**Finding a crystal with a chosen band gap among crystals that contain yttrium**

Here we search among crystals. There are 10 crystals that contain yttrium to choose from. We want a band gap of 4.94 eV (within 0.20 eV). Each calculation uses CP2K 2026.2 with PBE and covers one candidate. Below is the known mean atomic mass of each candidate.

```
candidate,structure,mean atomic mass (u)
Y5GaN6,Cm,49.86
YAgS2,R-3m,65.22
YScInN3,Imm2,48.45
YHf2Nb,Pmm2,134.70
Y2CuSnS6,P-6m2,55.24
Y2HfGeO7,Cm,49.18
YPd2B2C,I4/mmm,55.90
Y2Si2O7,P2_1/c,31.45
Y3Sc2InN6,Cm,46.29
Y4GaN5,R-3m,49.54
```

For crystals that contain yttrium, past results show a trend. When the mean atomic mass is higher, the band gap is mostly smaller. We let this guide the search. The first candidate is Y2HfGeO7. Its band gap comes out at 4.26 eV. To bring the value up, the next candidate has a lower mean atomic mass: Y2Si2O7 (31.45 u). The result is 4.99 eV. That is our crystal. In total we made two runs.